## SiSn (wurtzite): mean nearest-neighbour distance controlled by share of Sn replaced by Ge

The target is a mean nearest-neighbour distance of 2.4467 Å for SiSn (wurtzite), to within 0.0080 Å. The setting varied is share of Sn replaced by Ge, and each run uses PBE in CP2K. Calculations are available only at the following settings: 0, 16.7, 50, 83.3 and 100 %.

At 100 %, the starting point, the result is 2.4254 Å. Too low a value at the very first setting, which lies at one end of the range, leaves settings on one side only. Of these, 50 % is tried next and gives 2.4800 Å.

The last two runs, joined by a straight line, point to roughly 80 %. 83.3 % is the closest setting available and yields 2.4447 Å. That result meets the target of 2.4467 Å within the tolerance, so no further runs are needed.